In this example we ask which of 8 crystals of space group P2_1/c has a Debye temperature of 582.4 K, within 20.0 K. The Debye temperature is calculated for one candidate at a time, using r2SCAN in the unnamed code. For each candidate, the volume per atom is known from earlier calculations and is shown below.

| candidate | volume per atom (Å³) |
|---|---|
| HfGeO4 | 10.863 |
| RbSeCF3 | 21.672 |
| ZnP4 | 18.380 |
| HgP4 | 21.727 |
| RbCOF3 | 15.486 |
| ZrO2 | 11.805 |
| NiPtAs4 | 17.030 |
| CdP4 | 20.690 |

For crystals of space group P2_1/c, earlier results suggest a simple rule: where the volume per atom is larger, the Debye temperature is mostly lower. We let this rule guide the search. For the first run we choose RbSeCF3, and obtain 134.3 K. The result falls short of the target. Following the rule of thumb, we move to a smaller volume per atom and calculate HfGeO4, whose volume per atom is 10.863 Å³. The result is 578.3 K. This crystal therefore meets the target of 582.4 K, and the search is complete. It took two runs.